The task is to find, among 11 crystals that contain tin, a crystal whose volume per atom is 16.34 Å³, with a tolerance of 0.80 Å³. Each candidate is calculated in turn using PBEsol+D3 in SIESTA.

The mean atomic mass of each candidate is known already. The values are these:

| candidate | structure | mean atomic mass (u) |
|---|---|---|
| Mg6SiSn2 | Immm | 45.70 |
| MgSn3O4 | I4mm | 55.55 |
| SnO2 | rutile | 50.24 |
| SnS2 | CdI2 type | 60.94 |
| Zn2GeSnAs4 | I-4 | 77.72 |
| Cs2SnI6 | Fm-3m | 127.33 |
| Rb2SnBr6 | Fm-3m | 85.45 |
| CaSn2O5 | C2/c | 44.69 |
| Mg6SiGeSn | Imm2 | 40.58 |
| CdSnO2 | P4mm | 65.78 |
| SnSeS | P3m1 | 76.58 |

Earlier results for crystals that contain tin show that those with a higher mean atomic mass mostly have a larger volume per atom. This guides the choice of the next candidate.

1. First, CaSn2O5 is calculated, giving 13.86 Å³.
2. Since the value falls short of the target, the next candidate should have a higher mean atomic mass. This is SnO2, at 50.24 u, which yields 12.45 Å³.
3. Contrary to the rule of thumb, SnO2 takes us further from the target. Clearly mean atomic mass is not the only factor, and we continue. As the result lies below the target, the next choice is SnS2, with a higher mean atomic mass of 60.94 u. It gives 21.87 Å³.
4. From the last two results, a straight line suggests a mean atomic mass of about 54.66 u. The remaining candidate closest to this is MgSn3O4 (55.55 u), giving 16.65 Å³.

Since this agrees with 16.34 Å³, the crystal sought has been found, after four runs.